At which pressure does the band gap of BaTiO3 (R3m) reach 2.80 eV, within 0.03 eV? r2SCAN calculations in Quantum ESPRESSO 7.5 answer this. Before the property calculations, each structure was relaxed with PBE. Runs can be done only at 0, 5, 10 and 15 GPa.

At 0 GPa, the first result is 3.08 eV.

The first run used an end setting of the range and its result was too high, so only settings on one side remain. The next is 5 GPa, which gives 2.81 eV. The result is close enough to 2.80 eV, and the search ends here.